## Finding a target band gap among crystals that contain aluminium

Among 13 crystals that contain aluminium, one with a band gap of 3.71 eV, within 0.20 eV, is sought. Calculations use LDA in the unnamed code, for one candidate at a time.

Earlier calculations provide the volume per atom for each candidate, as listed in the table.

| candidate | volume per atom (Å³) |
|---|---|
| Ti3AlC2 (P6_3/mmc) | 12.1 |
| GaAl3N4 (Pm) | 10.4 |
| TiAl3 (Pmm2) | 15.5 |
| Al2InN3 (Cmc2_1) | 11.6 |
| ScAl3N4 (Cm) | 11.1 |
| Al2SiO5 (Pnnm) | 10.5 |
| Al2Ru (Fddd) | 13.4 |
| Al3Cu (P4/mmm) | 14.3 |
| TiAl (P4/mmm) | 15.3 |
| Al2O3 (Pnnm) | 13.1 |
| Ga3AlAs4 (P-43m) | 22.1 |
| TiAl2 (Cmmm) | 15.1 |
| NaAl (CsCl type) | 21.8 |

In earlier results for crystals that contain aluminium, the volume per atom and the band gap mostly move in opposite directions. A larger volume per atom thus points to a smaller band gap. This guides the choice.

1. Al2InN3 is calculated first. It gives 2.45 eV.
2. Too low. The next candidate should have a smaller volume per atom. GaAl3N4, at 10.4 Å³, gives 3.77 eV.

The crystal matches the target within the tolerance. The search ends.